A search is made among 14 crystals that contain zinc for a formation energy of -0.7690 eV/atom, within 0.0500 eV/atom. One candidate at a time is calculated, with PBEsol in VASP. Values of mean nearest-neighbour distance from earlier calculations are given for each candidate in the table below.

| candidate | structure | mean nearest-neighbour distance (Å) |
|---|---|---|
| ZnGaCuS3 | Cm | 2.2733 |
| ZnAg2GeTe4 | I-4 | 2.6536 |
| ZnCd6HgSe8 | P1 | 2.5768 |
| VZnCrO4 | Imma | 1.9568 |
| ZnSnO3 | R3m | 2.0366 |
| ZnPb4SeS4 | Cm | 2.6069 |
| ZnCuO2 | Pmmn | 2.0714 |
| ZnRh | CsCl type | 2.5768 |
| ZnNiS4 | P2_1/c | 2.1698 |
| ZnHgO2 | I4_1/amd | 2.0976 |
| Zn3Hg2Se3S2 | R3m | 2.4336 |
| Zn2TeSe | Pm | 2.4900 |
| Zn3Hg3Te4Se2 | Cm | 2.5797 |
| Zn2Sn3S5 | I4/mmm | 2.5021 |

Among crystals that contain zinc, a larger mean nearest-neighbour distance has mostly gone with a higher formation energy in earlier results. The choice is guided by this.

The search starts with Zn3Hg3Te4Se2, for which a formation energy of -0.2895 eV/atom is obtained. The result is too high, so a crystal with a smaller mean nearest-neighbour distance is taken next: ZnGaCuS3, with 2.2733 Å. It gives -0.6631 eV/atom. A straight line through the last two results puts the target at a mean nearest-neighbour distance of about 2.1864 Å. Of those left, ZnNiS4 comes nearest (2.1698 Å) and gives -0.3766 eV/atom. The result for ZnNiS4 moved away from the target, against the rule of thumb. So the mean nearest-neighbour distance is not all that counts. The search continues. To bring the result down, VZnCrO4 is calculated next, with a smaller mean nearest-neighbour distance of 1.9568 Å. It gives -2.0286 eV/atom. A linear estimate from the last two results places the target near a mean nearest-neighbour distance of 2.1192 Å. The closest remaining candidate, ZnHgO2 at 2.0976 Å, gives -0.7435 eV/atom. This crystal meets the target. The search was completed in five runs.